Finding the biaxial strain in the (001) plane that gives HfRh3 (Cu3Au type) the wanted volume per atom

We want the biaxial strain in the (001) plane at which HfRh3 (Cu3Au type) has a volume per atom of 14.78 Å³, within 0.03 Å³. The calculations for this are done with PBEsol in the unnamed plane-wave code. We can only run the calculations at the following settings: -3.6, -2.4, -1.2 and 0 %. Values in between are not available.

The calculation at -3.6 % comes first and gives 14.26 Å³.

Our result is too low, so we need to move the setting. We know that stretching a crystal usually gives it more volume. That points us to -2.4 %, which gives 14.42 Å³.

If we draw a straight line through the last two results, it hits the target at about +0.3 %. We run the nearest available setting, 0 %, and get 14.77 Å³.

This falls within the tolerance, so the search is finished.

Below you will find all of the runs above, listed in the order in which they were done.

| strain (%) | volume per atom (Å³) |
|---|---|
| -3.6 | 14.26 |
| -2.4 | 14.42 |
| 0 | 14.77 |